**Finding the pressure that gives GaIn3Se2S2 (P3m1) a target minimum optical phonon frequency**

For GaIn3Se2S2 (P3m1), we look for the pressure that gives a minimum optical phonon frequency of 28.3 cm⁻¹ within 0.5 cm⁻¹, using PET-MAD-S 1.6+D3(BJ) calculations in UPET 0.3.1. We restrict the calculations to the settings 0, 1.5, 3 and 6 GPa, since the setup admits no others.

Starting at 0 GPa, we find 20.2 cm⁻¹. With the first setting at the edge of the range and its value too low, the search has only one direction to go. It proceeds to 1.5 GPa, which gives 24.8 cm⁻¹. Drawing a straight line through the last two results, we expect the target at about 2.6 GPa. The run at 3 GPa, the nearest setting, yields 28.1 cm⁻¹. This is close enough to the target of 28.3 cm⁻¹, and the protocol ends after three runs.

Below we list the runs described so far, one row per run, in order of execution.

| pressure (GPa) | min. optical phonon at Γ (cm⁻¹) |
|---|---|
| 0 | 20.2 |
| 1.5 | 24.8 |
| 3 | 28.1 |